The task: find, among 9 crystals that contain aluminium, a crystal whose minimum direct gap equals 1.29 eV to within 0.07 eV. LDA calculations in CP2K 2026.2 handle one candidate at a time. A relaxation with r2SCAN provides the crystal structures used here. The mean atomic mass is known beforehand for every candidate, as the table shows.

| candidate | mean atomic mass (u) |
|---|---|
| ScAl2B5N8 (Cm) | 17 |
| Al2BAs3 (P3m1) | 48 |
| AlIn7N8 (Cm) | 59 |
| AlGa2In2P5 (I-4m2) | 55 |
| Al2In3As5 (Cm) | 77 |
| Sc2AlBiO6 (P-6m2) | 42 |
| Al3In5N8 (C2/m) | 48 |
| Al2B3P5 (R3m) | 24 |
| Sc4AlIn3N8 (Pm) | 41 |

Earlier results for crystals that contain aluminium show that those with a higher mean atomic mass mostly have a smaller minimum direct gap. We use this to guide the choice.

The first candidate is Al2BAs3, and its minimum direct gap comes out as 0.27 eV.

The result falls short of the target. Next comes Al2B3P5, whose mean atomic mass is lower at 24 u, and it yields 1.25 eV.

That matches the target 1.29 eV within the tolerance, and the search stops at this crystal after two runs.